We sought which of 13 crystals that contain zinc has a volume per atom of 24.9 Å³, within 0.7 Å³, calculating the volume per atom one candidate at a time with MACE-MPA-0+D3(BJ) in MACE 0.3.16.

For every candidate, the mean atomic mass was available beforehand and is given below.

| candidate | mean atomic mass (u) |
|---|---|
| Sc2Zn2CdO6 (R3m) | 39.01 |
| Zn3P2 (P4_2/nmc) | 51.62 |
| Cu2ZnSnS4 (I-42m) | 54.93 |
| RbZnCl3 (P6_3/mmc) | 51.44 |
| Zn2CdSe3 (Cmc2_1) | 80.01 |
| ZnCdH4O4 (P2/m) | 24.58 |
| ZnCdTeSe (Pmm2) | 96.09 |
| Zn2GeP2Cl2 (C2) | 48.03 |
| MgSc4ZnO8 (F-43m) | 28.39 |
| Mg3ZnSi4As8 (P1) | 53.13 |
| Zn3Hg3Te5O (P3m1) | 120.99 |
| MgZn2O3 (Cm) | 33.84 |
| Zn5Ge3O8 (Pm) | 42.05 |

Since earlier results for crystals that contain zinc show that a higher mean atomic mass mostly goes with a larger volume per atom, the candidates are chosen with this in mind. We began with Zn5Ge3O8, whose volume per atom comes out as 13.7 Å³. As the result is too low, Zn2CdSe3 was taken next because of its higher mean atomic mass, 80.01 u, and it gives 24.7 Å³. This crystal is therefore the one that was looked for, and the search ends after two runs.